## Picking one of the sheets that contain selenium by its minimum direct gap

Goal: find, among 11 sheets that contain selenium, one with a minimum direct gap of 0.97 eV (±0.04 eV). Each candidate is calculated in turn with rVV10 in the unnamed plane-wave code.

Earlier calculations give the mean nearest-neighbour distance of each candidate:

| candidate | form | mean nearest-neighbour distance (Å) |
|---|---|---|
| WTeSe | turned 180°, Se over Te | 2.64 |
| SnAs2Te2Se2 | single layer | 2.84 |
| Ge3SnSe2S2 | single layer | 2.53 |
| Sn4Se7S | single layer | 2.73 |
| AlIn3Se4 | 2 layers | 2.58 |
| GeSnSe2 | 2 layers | 2.66 |
| ScSbTe2Se | 2 layers | 2.89 |
| ZrSeS | 2 layers | 2.62 |
| ZrHf2Se4S2 | 2 layers | 2.63 |
| GeSnSb4Se8 | single layer | 2.86 |
| MgPSe3 | 2 layers | 2.34 |

Earlier results for sheets that contain selenium show that a larger mean nearest-neighbour distance mostly goes with a smaller minimum direct gap, which guides the choice here.

First up: SnAs2Te2Se2, giving 0.49 eV. Too low. A smaller mean nearest-neighbour distance should help, so the next candidate is GeSnSe2, with a mean nearest-neighbour distance of 2.66 Å. It gives 0.95 eV. That is the one, so no further candidates need to be checked.